Determination of the biaxial strain in the (0001) plane that sets the band gap of Y3Sc2InN6 (P3m1)

Calculations with PW91 in SIESTA determine which biaxial strain in the (0001) plane brings the band gap of Y3Sc2InN6 (P3m1) to 0.512 eV, within 0.002 eV. Before these calculations, all structures had been relaxed with PBE. The available settings are restricted to -1, -0.5, 0, +0.5 and +1 %.

At -0.5 %, the first calculation yields 0.469 eV. Below target. To find the direction, the next run is made at -1 %, which gives 0.431 eV.

A straight line through the last two runs reaches the target at about +0.07 %. The nearest available setting is 0 %, which gives 0.505 eV. The last step moved the value in the right direction but not far enough. The next run goes further, to +0.5 %, and gives 0.512 eV. This meets the target of 0.512 eV within the tolerance, and the search is complete after four runs.